Question: which of 12 films with (110) faces has an ionisation energy of 7.034 eV, within 0.100 eV? We calculate the ionisation energy one candidate at a time, using PBE0@PBE in GPAW. The crystal structures were relaxed beforehand with PBEsol. Earlier calculations give the band gap of each candidate. The table below lists them.

| candidate | crystal structure | film | band gap (eV) |
|---|---|---|---|
| In2AsP(110) | – | 8 Å, As at the surface | 2.44 |
| CdSe(110) | zinc blende | 17.2 Å | 2.50 |
| AlGaInSb2P(110) | C222_1 | 5.7 Å | 1.83 |
| Si2N2O(110) | Cmc2_1 | 14.1 Å | 6.03 |
| AlN(110) | rock salt | 5.7 Å | 2.75 |
| PtSnS4(110) | Imma | 5.1 Å | 1.63 |
| SiS2(110) | I-42d | 7.6 Å | 4.15 |
| GaInP2(110) | Pmn2_1 | 7.1 Å | 2.16 |
| AlP(110) | zinc blende | 13.6 Å | 2.36 |
| GaAlN2(110) | P4/mmm | 10.3 Å | 2.58 |
| Mg2CdO3(110) | I4/mmm | 4.4 Å | 3.52 |
| GaN(110) | zinc blende | 9.6 Å | 3.51 |

For films with (110) faces, earlier results link band gap and ionisation energy. A larger band gap usually means a higher ionisation energy. The choice follows that link.

The search begins with AlGaInSb2P(110), which gives 5.108 eV. Too low. We move to a larger band gap and try SiS2(110) (4.15 eV). The result is 7.857 eV. From a linear estimate, the target sits at a band gap of about 3.46 eV. GaN(110) (3.51 eV) is the closest candidate left. We get 7.045 eV. This is the crystal the search was after. It took three runs to find it.